The pressure is sought at which InP (zinc blende) has a lattice parameter a of 5.833 Å within 0.007 Å. Each run is a PET-MAD-S 1.6+D3(BJ) calculation in UPET. The accessible settings are limited to 0, 1.5, 3 and 6 GPa.

A first run at 0 GPa yields 5.876 Å.
So far the value is too high, and pressure usually shortens the lattice parameters. This points to 1.5 GPa, which gives 5.834 Å.
This meets the target within the tolerance, and no further runs are needed.